Finding a crystal with a given band gap among crystals of three elements

The target is a band gap of 3.20 eV, with a tolerance of 0.20 eV. There are 11 crystals of three elements to choose from. We calculate them one at a time, with HSE06@PBE in GPAW 26.7.0. Before these calculations, the structures were relaxed. The method used for that step was PBE. The table below lists the mean atomic mass of every candidate. These values are already known.

```
candidate  structure  mean atomic mass (u)
LiAuO           Fddd                 73.30
CsNaCl2         R-3m                 56.70
Sr3HfF10        Pmmm                 45.10
Ga2TeSe         Pbcm                 86.50
ZnTeO4          P2/c                 42.83
RbBiSe2         R-3m                113.10
YTaO4          P-4m2                 55.64
Zr2SeO3         Pmm2                 51.57
Na3NbSe4       I-43m                 59.72
Cd2PbF6       I4/mmm                 60.67
Li2AgF3     P6_3/mcm                 29.79
```

The mean atomic mass is a good guide here. For crystals of three elements, earlier results show that a higher mean atomic mass mostly means a smaller band gap. We choose candidates with this in mind. Our first choice is ZnTeO4. For it we obtain 2.32 eV. The target is higher than this. We move to a crystal with a lower mean atomic mass. That is Li2AgF3, at 29.79 u. The result is 3.25 eV. This crystal fits. The search is over.